Question: at which biaxial strain in the (0001) plane does Na2LiBr2Cl (P3m1) reach a mean nearest-neighbour distance of 2.8112 Å, to within 0.0020 Å? The answer comes from PBE calculations run in VASP 6.6.1. Runs exist for -3, -2, -1 and 0 % and for no other settings.

We start at 0 %, which gives 2.8385 Å.

The value so far is too high. Since stretching a crystal usually moves its atoms apart, the next setting to try is −2 %, which gives 2.8124 Å.

The run at −2 % gives 2.8124 Å, close enough to 2.8112 Å. That took two runs in total.